We looked for the pressure that brings the band gap of ZrHfO4 (P-4m2) to 6.23 eV (tolerance 0.01 eV), calculating with HSE06@PBE in GPAW 26.7.0. All structures were relaxed with PBEsol before these calculations. We can carry out calculations at 0, 3, 6, 9 and 12 GPa, and at no other settings.

Starting at 0 GPa, we obtain 6.34 eV. Starting from an extreme setting gave a value above the target. That leaves only the settings on one side, and 3 GPa comes next, at 6.32 eV. Since the last step did not go far enough, we went on to 9 GPa. It gives 6.26 eV. A straight line through the last two runs reaches the target at about 12.0 GPa. The nearest available setting is 12 GPa, which gives 6.23 eV. That meets the tolerance, and the search finishes after four runs.